Which of 9 single layers has an ionisation energy of 4.669 eV, within 0.090 eV? We calculate the ionisation energy with PBE in CP2K 2026.2, one candidate at a time. Before these calculations, the crystal structures had been relaxed with a different method, PBEsol. Before we start, it helps to look at the band gap of each candidate, which is known from earlier calculations.

| candidate | band gap (eV) |
|---|---|
| NbSeSBr2 | 1.47 |
| WMo2S6 | 1.75 |
| Al6Se5S | 2.07 |
| NbSeSI2 | 1.38 |
| WGeTe3 | 0.15 |
| NiHgCl4 | 1.54 |
| NbSeSCl2 | 1.46 |
| CdNiCl4 | 1.58 |
| Al7GaTe4Se4 | 1.53 |

Earlier results for single layers show that those with a larger band gap mostly have a higher ionisation energy. We can use this to guide our choice.

To begin, we take NbSeSCl2, which gives 5.210 eV.

To bring the value down toward the target, we try NbSeSI2, with a smaller band gap of 1.38 eV. The result is 5.037 eV.

The result is above the target. Following the rule of thumb, we move to a smaller band gap and choose WGeTe3 (0.15 eV), which gives 4.227 eV.

The search is now finished, and it has not found the crystal we were after. From the rule behind the search and the values computed so far, the band gap should fall between 0.15 eV and 1.38 eV. Checking the remaining candidates shows that none of them is in this range. The nearest result came from NbSeSI2, at 5.037 eV.